# Dependence of the density of Hf2SiSnO8 (I-4m2) on the biaxial strain in the (001) plane and search for a target value

The aim is to identify the biaxial strain in the (001) plane for which the density of Hf2SiSnO8 (I-4m2) equals 7.216 g/cm³ to within 0.010 g/cm³. This is addressed by calculations with MACE at the MACE-MPA-0 level. Runs can be carried out at -1, 0, +1 and +2 % and at no other settings.

Starting at 0 %, the calculation yields 7.121 g/cm³. It is known that stretching a crystal usually lowers its density. With the value so far too low, -1 % was therefore calculated next, giving 7.217 g/cm³.

Since the deviation from 7.216 g/cm³ is within the tolerance, this setting was accepted and the search was terminated after two runs. By interpolating between the calculated points, a setting of about -0.99 % is estimated for a value of exactly 7.216 g/cm³.